Selecting from crystals that contain hydrogen on the basis of Debye temperature

From a pool of 11 crystals that contain hydrogen, one candidate at a time is calculated with PET-OMat-S in UPET, with the goal of finding a Debye temperature of 313.59 K to within 9.00 K.

Each candidate is listed below together with its mean atomic mass, which is known beforehand.

```
candidate         mean atomic mass (u)
V2GeSnH2 (Pmm2)                   49.2
TiH2 (I4/mmm)                     16.6
ZnSnH6 (Imma)                     23.8
ZrCo2SnH6 (Amm2)                  33.4
LiH (rock salt)                    4.0
SrSbH (R3m)                       70.1
BaCaH4 (Pmn2_1)                   30.2
Cu6HS2Cl (C2)                     48.2
SrAsH (R3m)                       54.5
SrPH (R3m)                        39.9
SrTiCuH6 (F-43m)                  22.8
```

The choice of candidates is guided by the observation, from earlier results for crystals that contain hydrogen, that a higher mean atomic mass tends to coincide with a lower Debye temperature.

1. For the first candidate, LiH, the calculated Debye temperature is 1135.24 K.
2. As this exceeds the target, a crystal with a higher mean atomic mass is chosen next: SrSbH, with 70.1 u, which gives 200.37 K.
3. From a linear estimate through the last two points, the target should lie at a mean atomic mass of approximately 62.1 u. We therefore calculate SrAsH (54.5 u), the nearest remaining candidate, obtaining 253.81 K.
4. A straight line through the last two results places the target at a mean atomic mass of about 37.0 u. Of the remaining candidates, SrPH (39.9 u) comes closest and gives 307.85 K.

As this matches the target within the tolerance, the crystal sought has been found and the search terminates.